For Ti2W3CN4 (P3m1), the biaxial strain in the (0001) plane is sought at which a volume per atom of 9.81 Å³ is obtained, with a tolerance of 0.01 Å³. All runs were carried out with PBEsol in VASP 6.6.1. The set of settings for which runs are possible is limited to -1.5, -1, -0.5 and 0 %.

At 0 %, a value of 9.90 Å³ is obtained. The last value was found to be too high. This points to the side of -0.5 %, because stretching a crystal usually gives it more volume, and a value of 9.82 Å³ was obtained with that setting. This is within the tolerance of the target, 9.81 Å³, and the search was ended after two runs.